Finding a wanted ionisation energy within films with (110) faces

This search looked for an ionisation energy of 6.38 eV, within 0.08 eV, among 11 films with (110) faces. The ionisation energy was computed candidate by candidate with PBE in Quantum ESPRESSO. Earlier calculations had already given the band gap for every candidate. These values are shown in the table.

```
candidate      crystal structure                     film  band gap (eV)
GaAs(110)            zinc blende                   14.2 Å           0.73
KAg3Se2(110)                C2/m                    8.5 Å           1.88
Al2InN3(110)              Cmc2_1                   14.7 Å           1.64
K2NaCl3(110)              I4/mmm                   12.4 Å           4.82
In2Ge2O7(110)               C2/m                   10.6 Å           1.51
In3AsP2(110)                   –  13 Å, As at the surface           0.90
SiS2(110)                      –   10 Å, S at the surface           2.43
MgTe(110)            zinc blende                    6.9 Å           2.30
BSb(110)                       –   8 Å, Sb at the surface           0.25
GeSn(110)            zinc blende          6.6 Å, H-capped           0.84
TiSnS4(110)                 Imma                    7.6 Å           0.62
```

Earlier results for films with (110) faces showed that those with a larger band gap mostly had a higher ionisation energy. This trend guided the choice of candidates. Candidate 1, SiS2(110), gave an ionisation energy of 6.75 eV. Since the value exceeded the target, Al2InN3(110) was chosen for its smaller band gap of 1.64 eV. Its result was 5.38 eV. From the last two points, a straight line gave about 2.22 eV for the band gap at the target. MgTe(110), with 2.30 eV, was nearest among those left and gave 5.67 eV. The search, aimed at 6.38 eV, stopped with no candidate left to try in the indicated range. The data collected and the rule guiding the search put the band gap of the wanted crystal between 2.30 eV and 2.43 eV. The closest value obtained was 6.75 eV, for SiS2(110).